The task is to find the share of Sc replaced by Al at which YSc4GaN6 (C2) has a band gap of 2.3 eV, to within 0.1 eV. The calculations use PBE0 in the unnamed plane-wave code. Before the calculations, each structure was relaxed using PBE. The calculations can be set up for the following settings and no others: 0, 25, 50 and 100 %.

The first run, at 50 %, gives 3.0 eV. The result exceeds the target. A second run at 25 % is needed to see the trend, and it yields 2.8 eV. The last step went the right way but not far enough. The next run, at 0 %, gives 2.3 eV. With 2.3 eV at 0 %, the target of 2.3 eV is met after three runs.

For reference, the runs described so far appear below in the order they were made.

```
share replaced (%)	band gap (eV)
50	3.0
25	2.8
0	2.3
```